## A search among crystals that contain vanadium for a specified elastic constant C44

The aim is to find, among 10 crystals that contain vanadium, a crystal whose elastic constant C44 is 180.52 GPa to within 6.00 GPa. Candidates are calculated one after another using PET-OMAD-S in UPET.

The formation energy of each candidate is known from earlier calculations and is listed below.

\begin{tabular}{lr}
\hline
candidate & formation energy (eV/atom) \\
\hline
VWMo2Si8 (I-4m2) & -0.5478 \\
ZrVN2 (R-3m) & -1.4929 \\
TaV4Mo (F-43m) & -0.0614 \\
HfNbV2N4 (P-6m2) & -1.3734 \\
Ta2VN3 (P-6) & -1.2208 \\
V3Sn (Pm-3n) & -0.1081 \\
VWC (I-4m2) & -0.2142 \\
VRuSi (half-Heusler) & -0.2643 \\
VMo4Si10 (I4/mmm) & -0.5896 \\
VMo (CsCl type) & -0.1295 \\
\hline
\end{tabular}

Earlier results for crystals that contain vanadium show that those with a higher formation energy mostly have a lower elastic constant C44. This relation guides the choice of the next candidate.

For the first candidate, HfNbV2N4, the elastic constant C44 comes out as 134.40 GPa.

The last value being too low, ZrVN2 follows, with a lower formation energy of -1.4929 eV/atom. It returns 181.80 GPa.

With this result inside the tolerance, the crystal is identified and the search stops.